The aim here is to find the biaxial strain in the (0001) plane at which LuYAl2O6 (P-3m1) attains an in-plane stress of 3.3 GPa, to within 0.4 GPa. The in-plane stress is computed with MACE-MPA-0+D3(BJ) in MACE. Calculations are available only at the following settings: -1.6, -0.8, +0.8 and +1.6 %.

We begin at +0.8 %, where the calculation yields 1.7 GPa.

The current value is too low, and the physics offers a clear guide here: more stretching needs more tensile stress. Following this, the search turns to +1.6 %, where the value is 3.3 GPa.

That result is close enough to the target, so no further runs are needed. In total the search took two runs.